### Selecting from crystals that contain beryllium for a required shear modulus

This section describes a search over 11 crystals that contain beryllium. The target is a shear modulus of 17 GPa, with a tolerance of 2 GPa, and each shear modulus is computed with PET-OMat-S in UPET, one candidate at a time. The table below gives the volume per atom for each candidate, taken from earlier calculations.

| candidate | volume per atom (Å³) |
|---|---|
| BeCd2Te3 (P3m1) | 31.6 |
| MgBeCd2Se4 (Pmm2) | 25.6 |
| LiBePS4 (I-4) | 19.5 |
| BeCdHgSe3 (P3m1) | 25.7 |
| Be4CdTe5 (I-4m2) | 25.1 |
| Mg3Zn2BeCd2S8 (Cmm2) | 21.8 |
| Be3BiN (Pmmm) | 13.1 |
| ZnBe3Se2S2 (R3m) | 17.3 |
| BeSiAs2 (I-42d) | 19.4 |
| HfBe12 (I4/mmm) | 9.0 |
| BePbS2 (P4/mmm) | 21.1 |

In crystals that contain beryllium, as earlier results show, the shear modulus mostly decreases as the volume per atom becomes larger. This served as our guide in the search. Our first candidate, HfBe12, gives a shear modulus of 130 GPa. Since the value is too high, the next choice is BeCd2Te3, with a larger volume per atom of 31.6 Å³. Its result is 16 GPa. This is the crystal we were looking for, so the search ends here.